The goal is a crystal with a surface energy of 0.50 J/m², within 0.09 J/m², from a pool of 10 films with (10-11) faces. Calculations with PET-OMat-S, run in UPET 0.3.1, check the candidates one by one.

Earlier calculations supply one number per candidate, the mean nearest-neighbour distance:

| candidate | crystal structure | film | mean nearest-neighbour distance (Å) |
|---|---|---|---|
| AlGaFe3(10-11) | R-3m | 12.5 Å | 2.4644 |
| GeSb2Te4(10-11) | R-3m | 7.5 Å | 2.8575 |
| Al3Ni2(10-11) | R-3m | 4.7 Å | 2.3574 |
| Ag6Au7(10-11) | R-3m | 13.9 Å | 2.7858 |
| AlAg(10-11) | R-3m | 5.1 Å | 2.6644 |
| SiC2(10-11) | P-3m1 | 11.9 Å | 1.6242 |
| Fe4Co(10-11) | R-3m | 8.3 Å | 2.4150 |
| HfB2(10-11) | P6/mmm | 10.6 Å | 2.0069 |
| PdIr(10-11) | R-3m | 7.1 Å | 2.6606 |
| CaSi2(10-11) | R-3m | 16.1 Å | 2.6162 |

A pattern from earlier results for films with (10-11) faces helps here: those whose mean nearest-neighbour distance is larger mostly have a surface energy that is lower. We begin with CaSi2(10-11). Its surface energy comes out as 0.90 J/m². The result is too high. Aiming lower, we pick a candidate with a larger mean nearest-neighbour distance, namely GeSb2Te4(10-11) with 2.8575 Å, and obtain 0.16 J/m². If the last two results are joined by a straight line, the target falls at a mean nearest-neighbour distance of roughly 2.7466 Å. Of the remaining crystals, Ag6Au7(10-11) (2.7858 Å) is nearest, and it yields 0.64 J/m². With a target of 0.50 J/m², the search comes up empty. Judging by the results and the rule that shaped the search, a suitable crystal would need a mean nearest-neighbour distance between 2.7858 Å and 2.8575 Å. Among the candidates not yet tried, none lies in that band. The nearest result remains that of Ag6Au7(10-11), at 0.64 J/m².